Finding the biaxial strain in the (001) plane that gives Li3Ag3Sn2 (Pmm2) a chosen density

Here the biaxial strain in the (001) plane serves as the setting to be tuned. The goal is a density of 6.87 g/cm³ for Li3Ag3Sn2 (Pmm2), within 0.01 g/cm³, as calculated with PBEsol in the unnamed plane-wave code. Runs could be carried out at -2, -1, 0, +1 and +2 % and at no other setting.

The search begins at 0 %, which gives 6.95 g/cm³. The last result was too high. The correction follows from the fact that stretching a crystal usually lowers its density. The next run was made at +1 %. This gave 6.87 g/cm³. This result lies within the tolerance, so the search ends here.